Calculations with PBEsol in the unnamed plane-wave code were used to find the biaxial strain in the (001) plane at which TiSi2 (Fddd) has an in-plane stress of -7.8 GPa, within 0.7 GPa. No setting other than -2, -1, +1 and +2 % is accessible to the calculations.

A first calculation at -1 % yielded -3.8 GPa. So far the result is too high. It is known that more stretching needs more tensile stress. The search therefore moves to -2 %. There the value is -8.0 GPa. This meets the tolerance. In total, the search required two runs.